On the share of Sn replaced by Nb required for a given density of states near the Fermi level of SnS2 (CdI2 type)

At what share of Sn replaced by Nb does the density of states near the Fermi level of SnS2 (CdI2 type) reach 0.51 states/eV per atom, to within 0.01 states/eV per atom? This question is addressed here by calculations with r2SCAN+rVV10 in VASP. Relaxation of the crystal structures was carried out in advance with r2SCAN+D3(BJ). The set of settings at which calculations were possible is limited to 25, 50, 75 and 100 %.

The first calculation, at 50 %, gives 0.36 states/eV per atom.
As the value is too low and the direction of change is not yet known, a further calculation is performed at 25 %. It gives 0.29 states/eV per atom.
The change took the value further from the target. Reversing direction, a run at 100 % gives 0.51 states/eV per atom.
The target is thus reached within the tolerance, and the search ends here.

The runs described above are collected in the following table, in the order in which they were carried out.

```
share replaced (%)  DOS within 0.4 eV of the Fermi level (states/eV per atom)
50                                                                       0.36
25                                                                       0.29
100                                                                      0.51
```